To find which of 13 crystals that contain oxygen reaches an effective electron mass of 0.535 mₑ (within 0.020 mₑ), I calculated candidates one after the other using LAK in VASP. Relaxation of the structures was done earlier, with r2SCAN. Here is the minimum direct gap for each candidate, taken from earlier calculations:

| candidate | minimum direct gap (eV) |
|---|---|
| ZrHfPb2O6 (P4mm) | 3.0 |
| BaSn2PbO6 (P4/mmm) | 2.3 |
| BaMgSn2O6 (P4/mmm) | 2.4 |
| Sr2ZrHfO6 (Pmm2) | 4.6 |
| Si3GeO8 (C2) | 5.5 |
| Y2Ge2O7 (Fd-3m) | 4.6 |
| Zn4CdO5 (I-4m2) | 0.9 |
| Si3SnO8 (P-4m2) | 4.2 |
| Na3SeO4F (I4/mcm) | 4.6 |
| ZrGeO4 (P-4m2) | 1.9 |
| Mg3Hf2O7 (Cmc2_1) | 5.5 |
| HfZn2SiO6 (P2_1/c) | 4.3 |
| BaCaTi2O6 (P4/mmm) | 2.7 |

Among crystals that contain oxygen, a larger minimum direct gap has mostly gone with a larger effective electron mass in earlier results. That steered which candidate I picked next.

First up was ZrHfPb2O6, with a result of 0.337 mₑ. The value was below the target. Going to a larger minimum direct gap meant Y2Ge2O7, at 4.6 eV, which gave 0.348 mₑ. Since the result was too low, I moved to a crystal with a larger minimum direct gap, Si3GeO8 (5.5 eV), and got 0.530 mₑ. That puts it within the tolerance, so I stopped the search with this crystal.